Our aim was to tune the strain along [0001] under uniaxial stress until the volume per atom of Hf2TlC (P6_3/mmc) came within 0.030 Å³ of 17.042 Å³. All runs were done in Quantum ESPRESSO with PBEsol. Our choice was restricted to the settings we could actually run, which were -3, -1.5, 0, +1.5 and +3 %.

We started at 0 % and got 17.367 Å³.

Our current value is too high. From physics we expect that stretching a crystal usually gives it more volume. Following that, we chose -3 %, and it gave 17.052 Å³.

This meets the target of 17.042 Å³ within the tolerance, which ends the search.